# Adjusting the biaxial strain in the (010) plane to set the strain normal to the plane of W3MoSe2S6 (Imm2)

For W3MoSe2S6 (Imm2), the aim was to find the biaxial strain in the (010) plane at which the strain normal to the plane came to -0.240 %, to within 0.060 %. This was done by calculations with PET-MAD-S 1.6+D3(BJ), using UPET. No settings other than -2, -1, +1 and +2 % could be used for the runs.

The search began at -1 %, where the value came out at 0.325 %. The value obtained so far was too high. Since a crystal that is stretched in a plane usually gets thinner across it, the next run used +2 %, which gave -0.496 %. The last two runs, joined by a straight line, pointed to about +1.1 %. The next run was therefore made at +1 %, the nearest setting available, and gave -0.240 %. Since the value was within the tolerance, the search concluded, having required three runs in all.